**Search over share of V replaced by Nb for the density of VB2 (P6/mmm)**

VB2 (P6/mmm), density. Want 6.349 g/cm³, within 0.090 g/cm³. Will scan share of V replaced by Nb. r2SCAN calculations in VASP 6.6.1. Settings are limited to 0, 33.3, 66.7 and 100 %. Other values cannot be run.

First calculation at 0 % gives 5.168 g/cm³. The value from the first run was too low. That run was already at an end of the available settings. So the search moves to the one side left. Next is 33.3 %, with 5.750 g/cm³.

A line through the last two points hits the target near 68 %. Closest option is 66.7 %. Got 6.315 g/cm³. This meets the target of 6.349 g/cm³. Done after three runs.

Run list, oldest first:

```
share replaced (%)  density (g/cm³)
0                             5.168
33.3                          5.750
66.7                          6.315
```